Which pressure gives MgZnO2 (R3m) a mean nearest-neighbour distance of 1.9640 Å, within 0.0020 Å? This is found by calculation, with rigid-ion Morse in LAMMPS 22 Jul 2025. The choice is restricted to 0, 2, 4 and 8 GPa.

A first run is made at 0 GPa. It gives 1.9681 Å. The value so far is too high. Since pressure usually brings the atoms closer together, the next setting is 4 GPa, on the side this points to. It gives 1.9512 Å. With the target between the results at 0 GPa and 4 GPa, the run at 2 GPa comes next and gives 1.9593 Å. The results for 0 GPa and 2 GPa lie on either side of 1.9640 Å. These are adjacent settings, so there is nothing left to try, and neither is within the tolerance. Of the two, 0 GPa comes closer with 1.9681 Å. Interpolating linearly gives about 0.9 GPa for the target.